Among 11 crystals that contain aluminium, a crystal with a mean nearest-neighbour distance of 2.46 Å, to within 0.04 Å, was sought. Candidates were calculated one after another with PBEsol, using VASP.

For all candidates, the mean atomic mass was available beforehand. The values are listed below.

<table>
<tr><th>candidate</th><th>structure</th><th>mean atomic mass (u)</th></tr>
<tr><td>Al4Ag</td><td>P-6m2</td><td>43.2</td></tr>
<tr><td>La2ScAlSe6</td><td>P4/mmm</td><td>82.4</td></tr>
<tr><td>AlGaFe2Co4</td><td>P4/nmm</td><td>55.5</td></tr>
<tr><td>AlGa2In3P6</td><td>Pm</td><td>58.1</td></tr>
<tr><td>AlGa2BP2N2</td><td>Pm</td><td>33.4</td></tr>
<tr><td>Al5Rh4Ru</td><td>P4/m</td><td>64.8</td></tr>
<tr><td>ZnAl2O4</td><td>spinel</td><td>26.2</td></tr>
<tr><td>AlIn3P4</td><td>I-42m</td><td>61.9</td></tr>
<tr><td>AlInSe3</td><td>P6_3/mmc</td><td>75.7</td></tr>
<tr><td>Ca4AlGa3Si4H4</td><td>P3m1</td><td>32.1</td></tr>
<tr><td>Al3Cd</td><td>P-6m2</td><td>48.3</td></tr>
</table>

Earlier results for crystals that contain aluminium showed that those with a higher mean atomic mass mostly had a larger mean nearest-neighbour distance, and this guided the choice of candidates.

The first candidate was Al5Rh4Ru, whose mean nearest-neighbour distance came out as 2.55 Å.

Being too high, the result led to the choice of AlGa2In3P6, a crystal with a lower mean atomic mass of 58.1 u, which yielded 2.40 Å.

By a linear estimate from the two latest results, the target corresponds to a mean atomic mass of about 60.8 u. The closest remaining candidate, AlIn3P4 at 61.9 u, yielded 2.44 Å.

This result identified the crystal that had been sought, after three runs.